This exercise finds the biaxial strain in its plane giving HfSe2 (single layer) a film height of 3.039 Å, within 0.010 Å. All runs are PBEsol calculations in VASP. Only the settings 0, +1, +2 and +4 % are available for runs.

We start at 0 % and obtain 3.138 Å. The first result, taken at an end of the range, was too high. This leaves only one direction open. Running with +1 % gives 3.105 Å.

The step helped but was too small. At +4 % the result is 3.002 Å. A straight line through the last two points hits the target at about +2.9 %. At +2 %, the closest available, we obtain 3.071 Å. The target of 3.039 Å falls between the results for +2 % and +4 %. These are neighbouring settings, and no setting between them is available. Neither result is close enough. The nearest is +2 %, with 3.071 Å, and a straight line between the two results reaches the target at roughly +2.9 %.